Which of 13 crystals of space group Cmmm has a mean nearest-neighbour distance of 2.6233 Å, within 0.0300 Å? The mean nearest-neighbour distance is calculated with MACE-MPA-0 in MACE, one candidate at a time. Each candidate's mean atomic mass is known beforehand and is given here.

```
candidate   mean atomic mass (u)
TaAlO4                        45
NbW                          138
ScPO4                         23
Hf3TiSi4                      87
Sr3HfTi2O9                    45
Hf2TiNbO8                     52
ZrAlInNi2                     70
Hf3NbO8                       63
Ba3Zr2SnO9                    57
ZrTi3Se8                      72
CeNi4Ge                       75
VMoSe4                        77
TaVO4                         49
```

For crystals of space group Cmmm, earlier results indicate that the mean nearest-neighbour distance is mostly larger where the mean atomic mass is higher. The choice of candidates follows this.

The first candidate is VMoSe4, with a mean nearest-neighbour distance of 2.4821 Å.

The result falls short of the target. The next candidate therefore has a higher mean atomic mass: Hf3TiSi4 (87 u), which gives 2.6052 Å.

The crystal matches the target value 2.6233 Å within the tolerance, which ends the search.